### Determination of the biaxial strain in the (110) plane at which BN (zinc blende) attains a specified density

The aim is to find the biaxial strain in the (110) plane at which BN (zinc blende) has a density of 3.71 g/cm³, to within 0.01 g/cm³. Calculations were performed with WC using GPAW 26.7.0. The search is restricted to the computed settings, namely -3, -2, -1 and 0 %.

A first calculation at 0 % gives 3.52 g/cm³. As stretching a crystal usually lowers its density, and the value obtained so far was too low, the search continued with -2 %. The result was 3.64 g/cm³. On a straight line through the last two results, the target lies at approximately -3.2 %. At -3 %, the closest available setting, the value is 3.71 g/cm³. The search therefore ends, having required three runs in total.